Finding the biaxial strain in the (001) plane that gives KNaCo4Se4 (C2/m) the wanted density

We want to find the biaxial strain in the (001) plane at which KNaCo4Se4 (C2/m) has a density of 5.37 g/cm³, give or take 0.01 g/cm³. To find it, we run SevenNet-l3i5 in SevenNet 0.13.0. Runs exist for -1.5, -0.75, 0, +0.75 and +1.5 %. Those are the only settings we can pick from.

Starting at 0 %, the result is 5.27 g/cm³. The current value is too low. It is known that stretching a crystal usually lowers its density. Following that, the next setting is −0.75 %, with a result of 5.32 g/cm³. If we draw a straight line through the last two runs, it reaches the target at about −1.50 %. The nearest setting we can use is −1.5 %, and that gives 5.37 g/cm³. So the result falls within the tolerance, and the search is finished after three runs.

The runs from the steps above are collected in the table below, in order.

| strain (%) | density (g/cm³) |
|---|---|
| 0 | 5.27 |
| −0.75 | 5.32 |
| −1.5 | 5.37 |